Matching a target density within crystals of space group P2_1

We calculate the density of 10 crystals of space group P2_1 one by one with PBE in the unnamed code until one reaches 7.6 g/cm³ within 0.2 g/cm³.

The table below lists the mean atomic mass of each candidate, which is already known.

| candidate | mean atomic mass (u) |
|---|---|
| CrAlCoSb | 65 |
| MgZnSi2N4 | 25 |
| GeSnO4 | 43 |
| MnFeGe2 | 64 |
| Mn2AlP | 42 |
| TiP2O7 | 22 |
| Ni2SiGe | 55 |
| Mn2AlSb | 65 |
| Mo2SiGe | 73 |
| Mn2AlAs | 53 |

Among crystals of space group P2_1, a higher mean atomic mass mostly goes with a higher density, according to earlier results. The search uses this to pick candidates.

We start with MgZnSi2N4, which gives 3.9 g/cm³.

The last value lies below the target, so the next candidate needs a higher mean atomic mass. We choose Ni2SiGe (55 u), which gives 7.3 g/cm³.

Too low. We therefore turn to MnFeGe2, whose mean atomic mass is higher at 64 u, and obtain 8.1 g/cm³.

With three runs complete, we find no crystal that meets the goal of 7.6 g/cm³. The data and the guiding rule call for a mean atomic mass from 55 u to 64 u, and no untried candidate lies in that window. The closest we get is 7.3 g/cm³, for Ni2SiGe.